Picking one of the crystals of space group C2 by its band gap

Out of 13 crystals of space group C2, which has a band gap of 3.4 eV, within 0.2 eV? I computed candidates one after another with PBE in Quantum ESPRESSO. The mean nearest-neighbour distance of every candidate is already known from previous calculations:

| candidate | mean nearest-neighbour distance (Å) |
|---|---|
| Al4N3F3 | 1.883 |
| HfSi2O6 | 1.663 |
| Sc2TaNbO8 | 1.946 |
| Hf2CN | 2.286 |
| Ta2NbSi3Ge3 | 2.632 |
| Li2AlInW4O16 | 1.883 |
| LiScAs2O7 | 1.782 |
| TaNbP2 | 2.538 |
| ScInGe2O7 | 1.832 |
| Al8Ag2PtRu | 2.634 |
| YSc2Al2GaN6 | 2.099 |
| Na2TaNbO6 | 2.050 |
| Li4AlGa2InO8 | 1.878 |

Earlier results for crystals of space group C2 show that a larger mean nearest-neighbour distance mostly goes with a smaller band gap, which guides the choice here.

Starting with Li4AlGa2InO8: 2.8 eV.

Too low. A smaller mean nearest-neighbour distance should help, so the next candidate is LiScAs2O7, with a mean nearest-neighbour distance of 1.782 Å. It gives 3.4 eV.

So this one matches 3.4 eV, and the search ends here.